### A crystal with the wanted density, picked from crystals that contain sulfur

Task: among 10 crystals that contain sulfur, find one with a density of 4.897 g/cm³ to within 0.050 g/cm³. Candidates are calculated one after another with PBEsol in Quantum ESPRESSO. We already have the mean atomic mass for all candidates, listed here:

\begin{tabular}{lrr}
\hline
candidate & structure & mean atomic mass (u) \\
\hline
MgZn5S6 & P3m1 & 45.3 \\
BaNiS2 & P4/nmm & 65.0 \\
CuS2 & Pa-3 & 42.6 \\
SrPbS2 & P4/mmm & 89.7 \\
MgCd2TeS2 & P3m1 & 73.5 \\
Pb2SeS & P-3m1 & 131.4 \\
Tl2SnAs2S6 & P-3 & 79.1 \\
NbAg3Te3S & R3m & 103.9 \\
LaSc2S3 & Immm & 54.2 \\
TaNbS2F4 & P4/mmm & 51.7 \\
\hline
\end{tabular}

The choice is guided by earlier results for crystals that contain sulfur, where a higher mean atomic mass mostly came with a higher density.

The first run is Pb2SeS, giving 8.095 g/cm³. The last result is above the target, so the search moves to a lower mean atomic mass. LaSc2S3, with 54.2 u, gives 4.590 g/cm³. Drawing a straight line through the two latest points suggests a mean atomic mass near 61.0 u. So next is BaNiS2 (65.0 u): 5.214 g/cm³. Search closed after three runs without a hit. Going by the results so far and the rule we used to steer the search, the crystal we want should have a mean atomic mass between 54.2 u and 65.0 u, but none of the remaining candidates falls in that window. The closest was LaSc2S3, at 4.590 g/cm³.